**Locating a prescribed maximum gap near the Fermi level among point defects in crystals that contain bromine**

Question: which of the 13 point defects in crystals that contain bromine has a maximum gap near the Fermi level of 2.836 eV, within 0.100 eV? The maximum gap near the Fermi level is calculated with PBE in GPAW, one candidate at a time. For each candidate, the distance to the site's neighbours is already available from earlier calculations:

| candidate | crystal structure | defect | mean distance to neighbours (Å) |
|---|---|---|---|
| CsBr | I4/mmm | Te-doped, −1.5% biaxial strain in the (001) plane, cell of 32 atoms | 3.782 |
| CsK3Br4 | Im-3m | 6.25% Se | 3.589 |
| InBr | Cmcm | Te-doped, cell of 24 atoms | 3.147 |
| NaBr | rock salt | Te-doped, cell of 32 atoms | 3.152 |
| K4Br3Cl | Pm-3m | Se-doped, cell of 32 atoms | 3.347 |
| CaPdBr6 | R-3 | Ag-doped, cell of 32 atoms | 2.645 |
| K2PtBr4 | P4/mmm | 6.25% Se, +2.4% biaxial strain in the (001) plane | 2.366 |
| NaAgBrCl | R3m | 14.3% Pb | 2.992 |
| Rb2SnBr6 | Fm-3m | 16.7% Te | 2.797 |
| Ge2PBr | – | 12.5% Li, sheet | 2.490 |
| BiBr3 | – | 12.5% Ti, sheet | 2.613 |
| Na4BrCl3 | Immm | 16.7% Se, −0.75% biaxial strain in the (100) plane | 2.954 |
| K2IBr | P4/mmm | S-doped, cell of 32 atoms | 3.529 |

The choice is guided by earlier results for point defects in crystals that contain bromine, in which those with a larger distance to the site's neighbours mostly also have a larger maximum gap near the Fermi level. First, Se-doped K4Br3Cl. Result: 3.239 eV. The result exceeds the target. Next: Te-doped InBr, whose distance to the site's neighbours is smaller (3.147 Å). Result: 0.723 eV. The linear estimate for the distance to the site's neighbours is about 3.315 Å, and of the remaining candidates Te-doped NaBr comes nearest, with 3.152 Å. It gives 2.868 eV. The result matches the target 2.836 eV, so this is the crystal looked for. The search stops after three runs.